A hunt through crystals that contain magnesium for a given density

The task: find, among 10 crystals that contain magnesium, a crystal whose density comes within 0.10 g/cm³ of 5.17 g/cm³. VASP 6.6.1 computes one candidate after the other with LAK. The search can draw on the mean atomic mass, known for all candidates and listed below.

| candidate | mean atomic mass (u) |
|---|---|
| MgB2 (P6/mmm) | 15.31 |
| MgIn (CsCl type) | 69.56 |
| MgAgN (half-Heusler) | 48.73 |
| MgCdSe2 (P3m1) | 73.66 |
| MgSe2 (Pa-3) | 60.75 |
| LiMg2Zn (Heusler) | 30.23 |
| MgCdSeS (Pmm2) | 61.94 |
| MgPdSb (half-Heusler) | 84.16 |
| LiMg (P-6m2) | 15.62 |
| MgPbS2 (P4/mmm) | 73.91 |

Earlier results for crystals that contain magnesium show that those with a higher mean atomic mass mostly have a higher density as well. This trend guides the choice of candidates.

The search starts with MgCdSe2. Its density is 4.29 g/cm³.

To raise the value, we try MgPdSb, with a mean atomic mass of 84.16 u, which is higher. It returns 6.43 g/cm³.

The last two results, joined by a straight line, suggest a mean atomic mass of about 77.98 u. Among those left, MgPbS2 (73.91 u) fits best. Its result is 5.16 g/cm³.

With that, the search finds its crystal and ends.